At which biaxial strain in the (0001) plane does the band gap of LiCrPBr (P3m1) reach 1.37 eV, within 0.02 eV? This section answers the question with HSE06 calculations in VASP 6.6.1. The crystal structures were relaxed beforehand with PBEsol, a different method from the one used for these calculations. The runs can only be made at the following settings: 0, +1.5, +3 and +4.5 %.

We start at +1.5 %. This gives 1.25 eV. The result lies too low. One point alone does not show the trend, so we add a run at +4.5 %, which yields 1.02 eV. From the last two runs, a linear estimate gives about −0.1 %. The run at 0 %, the nearest setting available, yields 1.37 eV. That is close enough to 1.37 eV, and no further runs are needed.

The table below lists all the runs described above, in the order in which they were carried out.

```
strain (%),band gap (eV)
1.5,1.25
4.5,1.02
0,1.37
```